Films with (110) faces: search for a set electron affinity

Calculations with r2SCAN in GPAW were made for one candidate after another, to find among 11 films with (110) faces one with an electron affinity of 1.4 eV within 0.1 eV.

The following table gives the band gap of the candidates, as found in earlier calculations.

```
candidate     crystal structure    film  band gap (eV)
AgBr(110)             rock salt  14.0 Å          1.257
AlSb(110)           zinc blende   6.5 Å          0.309
LuPO4(110)             I4_1/amd   9.6 Å          5.333
Mg2Si(110)         antifluorite   4.5 Å          0.858
InN(110)            zinc blende  10.6 Å          0.550
CuBr(110)           zinc blende   8.1 Å          1.693
BeSiAs2(110)              I-42d  11.3 Å          0.701
SnSe(110)             rock salt  12.6 Å          0.725
InSb(110)           zinc blende  11.5 Å          0.847
H4BrN(110)                P-43m  14.0 Å          4.396
MgSe(110)           zinc blende  10.5 Å          3.331
```

Since earlier results for films with (110) faces had mostly paired a larger band gap with a smaller electron affinity, this relation was used to pick the next candidate.

Calculation began with AlSb(110), whose electron affinity came out at 4.9 eV. Since the value was above the target, the search moved to a larger band gap with H4BrN(110), at 4.396 eV, which gave 1.4 eV. This crystal met the tolerance, and the search stopped after two runs.